### Searching crystals of four elements for a given shear modulus

One candidate at a time, PET-MAD-S 1.6 calculations in UPET give the shear modulus of 10 crystals of four elements until one reaches 77.8 GPa, within 5.0 GPa.

Below, the volume per atom of each candidate, taken from earlier calculations.

```
candidate,structure,volume per atom (Å³)
GaIn2BiP2,P3m1,27.60
AlGaIn2Sb4,I-42m,32.03
SrCdSbF,P4/nmm,23.66
MgZn2Cd3S6,P3m1,22.93
Al4In2As5N,P3m1,22.37
Y2TiAlN4,P-42m,14.38
Sr2MgWO6,Fm-3m,12.37
Zr2HfTi2N5,I4/mmm,11.15
MgPbTeSe,Pmm2,31.01
Ti2Ta2VC5,R-3m,10.31
```

Among crystals of four elements, those with a larger volume per atom mostly have a lower shear modulus, according to earlier results. The choice follows that.

First up: Y2TiAlN4. Result: 52.5 GPa. Below target, so Ti2Ta2VC5 is chosen for its smaller volume per atom of 10.31 Å³. It yields 159.2 GPa. Linear estimate from the last two results: a volume per atom near 13.41 Å³. Of the remaining candidates, Sr2MgWO6, at 12.37 Å³, comes nearest. Result: 93.0 GPa. No match was found. Given the rule that guided the search and the values found so far, the volume per atom of the wanted crystal should fall between 12.37 Å³ and 14.38 Å³. Every untried candidate lies outside that range. The nearest value came from Sr2MgWO6, at 93.0 GPa.